**Which of the crystals of space group R-3m that contain selenium reaches the wanted effective hole mass**

The aim here is to find which of 8 crystals of space group R-3m that contain selenium has an effective hole mass of 0.228 mₑ within 0.020 mₑ, calculating the effective hole mass with r2SCAN+D3(BJ) in VASP for one candidate at a time.

Known from earlier work, the band gap of each candidate appears in the table below.

| candidate | band gap (eV) |
|---|---|
| La2SeCl2F2 | 3.1 |
| Bi2Te2Se | 0.5 |
| Bi2Se3 | 0.6 |
| Bi2TeSe2 | 1.0 |
| LiSbSe2 | 0.8 |
| InBi3Se6 | 0.8 |
| P2Te2Se | 0.3 |
| Sb2TeSe2 | 0.5 |

For crystals of space group R-3m that contain selenium, previous results indicate that the effective hole mass is mostly larger when the band gap is larger, and the search made use of this.

The first calculation, for LiSbSe2, gives an effective hole mass of 0.658 mₑ. To bring the value down, the search moves to a smaller band gap and takes P2Te2Se (0.3 eV), which gives 0.219 mₑ. This crystal meets the target within the tolerance and ends the search.